**Finding the biaxial strain in the (110) plane at which ZrHf3O8 (P-4m2) reaches a set minimum direct gap**

This search concerns ZrHf3O8 (P-4m2): which biaxial strain in the (110) plane gives a minimum direct gap of 4.29 eV, within 0.01 eV? Each run is a PBE calculation in VASP. We can only run the calculations at 0, +1, +2 and +3 %.

At 0 %, the first result is 4.36 eV. The value from the first run, made at the extreme setting, is too high. With only one direction left, we take +2 % next. The result is 4.29 eV. That result is close enough to the target of 4.29 eV, and we stop after two runs.